**Finding a crystal with the right density among crystals that contain carbon**

Here we search 13 crystals that contain carbon for one with a density of 5.9 g/cm³, with a tolerance of 0.5 g/cm³. Each step is a MACE-MPA-0 calculation in MACE 0.3.16 for a single candidate. For every candidate, the mean atomic mass is already known. The table lists it.

```
candidate          mean atomic mass (u)
AlW4C3 (P6_3/mmc)                   100
TiCrCN (Cm)                          31
VW4C5 (P-6m2)                        85
TiMoCN (R3m)                         42
GeC3 (P-4m2)                         27
Ta2NbCN2 (Amm2)                      82
CO2 (Ima2)                           15
SiC7 (P-43m)                         14
CaC2 (I4/mmm)                        21
Si5GeSn2C2 (Cm)                      47
HfNbC2 (Imma)                        74
HfW2CN2 (P-3m1)                      98
HfSi4Ge2C3 (P3m1)                    47
```

Earlier results tell us something helpful about crystals that contain carbon: those with a higher mean atomic mass mostly have a higher density. We let this guide the search.

Our first calculation is for VW4C5, with a result of 13.9 g/cm³. The result is above the target. Following the rule of thumb, we move to a lower mean atomic mass and choose TiCrCN (31 u), which gives 6.0 g/cm³. After two runs, we have our answer: TiCrCN, with 6.0 g/cm³, meets the target of 5.9 g/cm³.